Aim: find which of 9 crystals that contain sulfur reaches a density of 5.466 g/cm³, give or take 0.200 g/cm³. Method r2SCAN, program unnamed, one crystal at a time.

The candidates with their known mean atomic mass:

```
candidate,structure,mean atomic mass (u)
Zn3Ga3Sb2AsS3,Cm,68.3
Sr2VInS6,Pmm2,53.3
Sn8Te4SeS3,R-3m,102.2
Zn5PbTe5S,P3m1,100.3
Cd3PbS4,Pm-3m,84.1
MgZn4S3O2,Imm2,41.4
CuCSN,P6_3mc,30.4
Pb2SeS,P4/mmm,131.4
NbRe3Te4S4,R3m,107.5
```

I go by a trend from earlier results for crystals that contain sulfur: the ones with a higher mean atomic mass mostly also have a higher density.

Run 1 is NbRe3Te4S4, giving 7.953 g/cm³.

Above target, so I go to Sr2VInS6, with a lower mean atomic mass of 53.3 u, and get 3.570 g/cm³.

A straight line through the last two results puts the target at a mean atomic mass of about 76.7 u. Of the candidates left, Cd3PbS4 is nearest (84.1 u), and it gives 6.385 g/cm³.

Linear estimate: a mean atomic mass of about 74.0 u. Among the remaining crystals Zn3Ga3Sb2AsS3 comes closest at 68.3 u. It gives 4.863 g/cm³.

No match found. I made four runs in total. The data so far and the search rule suggest the crystal should have a mean atomic mass from 68.3 u to 84.1 u, but every candidate left untried falls outside that range. The closest was Zn3Ga3Sb2AsS3 (4.863 g/cm³).